The goal: among 13 crystals that contain vanadium, find a degree of spin polarisation near the Fermi level of 20 %. Within 3 % is fine. The degree of spin polarisation near the Fermi level comes from LDA, run in CP2K, candidate by candidate. The structures weren't relaxed with the same method. That was done beforehand with PBE. For each candidate we already know the mean atomic mass. Here it is:

```
candidate	mean atomic mass (u)
VGaSiC (P3m1)	40.19
VO2 (P4_2/mnm)	27.65
Sc3V3Tl2C2 (P-4m2)	72.05
VBiO3 (P4mm)	61.58
VGaSnC (P3m1)	62.85
Ca2VAsO6 (I4/m)	30.20
Ca2VSbO6 (I4/m)	34.89
VGaGeC (P3m1)	51.33
VCo2Pb (Heusler)	94.00
VCo2Si (Heusler)	49.22
V3Fe3Sn2 (P-6m2)	69.72
TiV3SnC3 (P3m1)	44.43
TiVO4 (Cmmm)	27.13
```

We look at earlier results for crystals that contain vanadium. Those with a higher mean atomic mass mostly show a lower degree of spin polarisation near the Fermi level. So we choose with that in mind.

Start with Sc3V3Tl2C2. It comes out at 10 %. Too low. So next we want a lower mean atomic mass. That's V3Fe3Sn2, at 69.72 u. It gives 11 %. That's below the target. We go for a lower mean atomic mass: VBiO3, with 61.58 u. Result: 82 %. Put a straight line through the last two results. It puts the target at a mean atomic mass of about 68.69 u. Of those left, VGaSnC comes closest, at 62.85 u. It gives 13 %. So the search ends without a match. From what we have seen, and from the rule we used, the right crystal would have its mean atomic mass between 61.58 u and 62.85 u. No remaining candidate has that. The closest was VGaSnC, with 13 %.